Tuning the minimum direct gap of InAs (wurtzite) by thickness of a film with (10-10) faces

The aim was to find the thickness of a film with (10-10) faces at which the minimum direct gap of InAs (wurtzite) came to 0.54 eV, within 0.03 eV. The runs used PBEsol in SIESTA 5.4.2. Only a fixed set of settings was available for the simulations: 7.5, 11.2, 14.9 and 18.7 Å.

A first calculation at 7.5 Å yielded 0.96 eV. An extreme setting opened the search and produced a value above the target. The next step therefore went the only way left, to 11.2 Å, where the result was 0.71 eV.

Since the last step had not gone far enough, a run at 18.7 Å followed. It gave 0.41 eV. The target was bracketed by 11.2 Å and 18.7 Å. A run at 14.9 Å, in between, gave 0.53 eV. The run at 14.9 Å gave 0.53 eV, close enough to 0.54 eV, and the search ended after four runs.